## Searching among crystals that contain yttrium for a target band gap

In this section I try to find which of 10 crystals that contain yttrium has a band gap of 0.853 eV to within 0.200 eV, calculating the band gap of one candidate after another with r2SCAN in VASP 6.6.1. Each candidate is listed below together with its mean atomic mass, which was known in advance.

<table>
<tr><th>candidate</th><th>structure</th><th>mean atomic mass (u)</th></tr>
<tr><td>CsKY2Cd2N4</td><td>I-42m</td><td>63.1</td></tr>
<tr><td>LaY2AlO6</td><td>Cmc2_1</td><td>44.0</td></tr>
<tr><td>Y3AlF12</td><td>Im-3m</td><td>32.6</td></tr>
<tr><td>YMgTl</td><td>P-62m</td><td>105.9</td></tr>
<tr><td>Y3AlIn2N6</td><td>P4mm</td><td>50.6</td></tr>
<tr><td>YCdAu2</td><td>Heusler</td><td>148.8</td></tr>
<tr><td>YNbO4</td><td>P2_1</td><td>41.0</td></tr>
<tr><td>YAl2Cu3O6</td><td>C2/m</td><td>35.8</td></tr>
<tr><td>Y2PTe2S</td><td>P-3m1</td><td>82.7</td></tr>
<tr><td>Y2ScInN4</td><td>I4/mmm</td><td>49.2</td></tr>
</table>

Earlier results for crystals that contain yttrium show that those with a higher mean atomic mass mostly have a smaller band gap, and this trend was used to guide the choice of candidates. The search begins with YMgTl, for which the calculation gives 0.000 eV. The result is too low, which points to a lower mean atomic mass. The next candidate is therefore Y2PTe2S, with a mean atomic mass of 82.7 u, and it gives 0.000 eV. Because the last result is too low, Y3AlIn2N6 was taken next, as its mean atomic mass of 50.6 u is lower, and the calculation gives 0.943 eV. Since this result lies within the tolerance, this crystal is the one being looked for, and the search was complete after three runs.